Candidates are 14 crystals of four elements. Want effective electron mass at 0.411 mₑ, within 0.020 mₑ. PBEsol in FLEUR MaX-R8.1, one at a time.

Below is the band gap for every candidate, taken from earlier calculations.

| candidate | band gap (eV) |
|---|---|
| Ga2In2AsP3 (Pm) | 0.6 |
| YScGaN3 (I4mm) | 0.6 |
| CsPbI2Cl (Pmmm) | 2.2 |
| CsSr2AsCl2 (P-6m2) | 0.5 |
| LuTaGe2O6 (Fm-3m) | 1.2 |
| Ca2TiSnO6 (P4/mmm) | 1.8 |
| Sc2AlIn2N5 (R3m) | 0.9 |
| CsGeI2Br (Pmmm) | 1.4 |
| ZrGe2SnO8 (Cmmm) | 1.8 |
| KLaSn2O6 (P4/mmm) | 1.5 |
| Mg2ZrHfO6 (P4/mmm) | 0.8 |
| ZnGa4CdO8 (F-43m) | 2.0 |
| BaCaLi2H6 (Fm-3m) | 1.7 |
| Li3Al2GaO6 (C2/m) | 5.2 |

For crystals of four elements, a larger band gap mostly goes with a larger effective electron mass. That is from earlier results. We use it to pick the next candidate.

Run 1 is CsSr2AsCl2. Its effective electron mass comes out at 0.259 mₑ. Too low a result points to a larger band gap, and CsGeI2Br, at 1.4 eV, is calculated next, yielding 0.192 mₑ. Result for CsGeI2Br went the wrong way. Band gap alone does not decide it. Continuing. Under target, so larger band gap next. Candidate CsPbI2Cl, band gap 2.2 eV. Result: 0.774 mₑ. From the last two results, a straight line points to a band gap of about 1.7 eV. Ran BaCaLi2H6 (1.7 eV): 0.411 mₑ. The crystal we looked for is found. The search ends.